# Searching among crystals that contain lanthanum for a target formation energy

To find a crystal with a formation energy of -0.6543 eV/atom, within 0.1000 eV/atom, among 10 crystals that contain lanthanum, the candidates are calculated successively with PBE in VASP.

The mean nearest-neighbour distance of each candidate is known from earlier calculations and is listed below.

\begin{tabular}{lrr}
\hline
candidate & structure & mean nearest-neighbour distance (Å) \\
\hline
LaIn3 & Cu3Au type & 3.3902 \\
LaCuO2 & R-3m & 1.9794 \\
Li3La & Cu3Au type & 3.3743 \\
KLaMoO4 & I4mm & 2.1283 \\
LaGa2Pd & Cmmm & 2.7349 \\
La3Ge2N3O4 & I-4m2 & 2.1461 \\
Ba2LaIrO6 & R-3 & 2.1902 \\
La2YAlO6 & R-3 & 2.0677 \\
LaMg2B & P6\_222 & 2.5497 \\
LaScO3 & P2\_1/m & 2.0986 \\
\hline
\end{tabular}

Among crystals that contain lanthanum, a larger mean nearest-neighbour distance has in earlier results mostly gone together with a higher formation energy. The search draws on this tendency.

The first calculation, for La2YAlO6, gives a formation energy of -3.3437 eV/atom. This result is too low, so a crystal with a larger mean nearest-neighbour distance is taken next: Li3La, with a mean nearest-neighbour distance of 3.3743 Å. It gives 0.2764 eV/atom. To lower the result, the search moves to a smaller mean nearest-neighbour distance, selecting LaGa2Pd (2.7349 Å). The value obtained is -0.7644 eV/atom. On the basis of the results obtained so far and the criterion that guided the search, the desired crystal would be expected to have a mean nearest-neighbour distance between 2.7349 Å and 3.3743 Å. None of the remaining candidates falls within this interval, and the search therefore ends without a match. The closest result was that of LaGa2Pd, at -0.7644 eV/atom.